## Search over pressure for a given minimum direct gap of HfWO5 (I4mm)

The question is which pressure brings the minimum direct gap of HfWO5 (I4mm) to 1.644 eV, with a tolerance of 0.010 eV. It is answered with PBE calculations in Quantum ESPRESSO 7.5. Only the following settings can be computed: 0, 2.5, 5 and 10 GPa.

Starting at 5 GPa, the result is 1.699 eV. This is above the target, and one run does not show which direction lowers it, so a second run is made at 10 GPa. It gives 1.827 eV. The last two runs define a straight line that meets the target at about 2.9 GPa. Running at the nearest available setting, 2.5 GPa, gives 1.650 eV. The value falls inside the tolerance, which ends the search.